Finding the biaxial strain in the plane normal to [001] that gives Mo (bcc) the wanted volume per atom

For Mo (bcc) I looked for the biaxial strain in the plane normal to [001] that gives a volume per atom of 15.54 Å³, accepting a deviation of up to 0.04 Å³. The calculations were done with LDA in the unnamed plane-wave code. For this check, calculations are possible at -3, -2, -1.5, -1, -0.5, 0, +0.5, +1, +1.5, +2, +2.5 and +3 % only, and I cannot add intermediate settings.

At +2 % the result is 15.46 Å³.

It is known that stretching a crystal usually gives it more volume. The value I have is too low, so I stepped to +2.5 % on the appropriate side and obtained 15.56 Å³. That is within tolerance, so I stopped there.